The question is which of 13 films that contain silicon reaches an ionisation energy of 8.035 eV, to within 0.100 eV. Each candidate is calculated separately with PBEsol, using Quantum ESPRESSO 7.5.

The table below lists the mean nearest-neighbour distance for each candidate. These values come from earlier calculations.

| candidate | crystal structure | film | mean nearest-neighbour distance (Å) |
|---|---|---|---|
| V2Pt2SiPb(110) | – | 8 Å, Pb at the surface | 2.47 |
| BaSiN2(001) | Cmce | 7.6 Å | 1.94 |
| Si2GeN4(010) | P2_1/m | 4.5 Å | 1.70 |
| CdSiN2(11-20) | R3m | 6.3 Å | 1.81 |
| SiO2(001) | P4_32_12 | 7.0 Å | 1.58 |
| Hf3SiO8(100) | Cmmm | 9.9 Å | 1.90 |
| ZnSiN2(11-20) | P3m1 | 9.1 Å | 1.76 |
| ZnSiP2(11-20) | R3m | 7.5 Å | 2.22 |
| Y2Si2O7(010) | P2_1/c | 16.2 Å | 1.74 |
| SnSiO4(010) | Cmmm | 16.1 Å | 1.84 |
| WSiC2(11-20) | R3m | 6.2 Å | 1.88 |
| Mg2Si(110) | antifluorite | 4.5 Å | 2.68 |
| ZnSiAsP(010) | Cc | 3.9 Å | 2.26 |

The choice is guided by earlier results for films that contain silicon. In these, the crystals with a larger mean nearest-neighbour distance mostly have a lower ionisation energy.

First, Hf3SiO8(100) is calculated. The result is an ionisation energy of 6.415 eV.

Too low. Following the rule of thumb, we pick Si2GeN4(010), with a smaller mean nearest-neighbour distance of 1.70 Å. The result is 5.953 eV.

The result for Si2GeN4(010) moved away from the target, against the rule of thumb. So the mean nearest-neighbour distance does not decide everything. The search continues. To raise the result, we choose a smaller mean nearest-neighbour distance. The candidate SiO2(001) (1.58 Å) gives 8.061 eV.

The result for SiO2(001), 8.061 eV, meets the target. In total, three runs were made.